## Matching a set formation energy within crystals of space group I4_1/amd

This entry identifies which of 13 crystals of space group I4_1/amd has a formation energy of -2.257 eV/atom, within 0.100 eV/atom. It calculates the formation energy for one candidate at a time with LDA in CP2K. Earlier calculations provide the mean nearest-neighbour distance of every candidate. The table shows these values.

| candidate | mean nearest-neighbour distance (Å) |
|---|---|
| YGaN2 | 2.0336 |
| ZrS2 | 2.5061 |
| YSbO4 | 1.9443 |
| ZrO2 | 2.0495 |
| ScPO4 | 1.6336 |
| YVO4 | 1.7916 |
| CaSi2 | 2.5249 |
| TiAl2 | 2.6805 |
| ScAsO4 | 1.7598 |
| MoB | 2.0692 |
| LaVO4 | 1.8254 |
| ScSbO4 | 1.9174 |
| YScN2 | 2.2509 |

Earlier results for crystals of space group I4_1/amd show that those with a larger mean nearest-neighbour distance mostly have a higher formation energy. This guides the choice of candidates.

LaVO4 comes first and gives -3.280 eV/atom. The result falls short of the target. The search moves to a larger mean nearest-neighbour distance and takes MoB (2.0692 Å), which gives -0.566 eV/atom. A linear estimate from the last two results places the target near a mean nearest-neighbour distance of 1.9173 Å. The closest candidate left is ScSbO4, at 1.9174 Å, which yields -2.252 eV/atom. The search ends here, after three runs, with this crystal as the answer.